This search covers 10 crystals that contain potassium. The target is an elastic constant C11 of 35.35 GPa, within 3.00 GPa, and each candidate gets its own SevenNet-l3i5 run in SevenNet.

Earlier calculations provide the following values of volume per atom for the candidates.

```
candidate   structure  volume per atom (Å³)
KInSe2           R-3m                28.174
K2Na3F5          R-3m                15.536
RbKCd2F6        Fm-3m                18.051
KCuAs        P6_3/mmc                25.254
KBrO4          I4_1/a                17.621
Cs3K2AgSb2       R-3m                43.565
Rb3K3Au2O2      P-4m2                32.760
K5AgSe3         P-62m                37.094
KN3              R-3m                21.445
K2NbSbO6        Fm-3m                13.114
```

We use a trend from earlier results for crystals that contain potassium: where the volume per atom is larger, the elastic constant C11 is mostly lower.

The first candidate is RbKCd2F6. Its elastic constant C11 comes out as 106.24 GPa. Since the result is too high, the next candidate has a larger volume per atom: KInSe2, at 28.174 Å³, giving 56.95 GPa. A line through the last two points suggests a volume per atom of roughly 32.610 Å³. Among those left, Rb3K3Au2O2 is closest at 32.760 Å³ and gives 35.59 GPa. This crystal fits, and the search is done after three runs.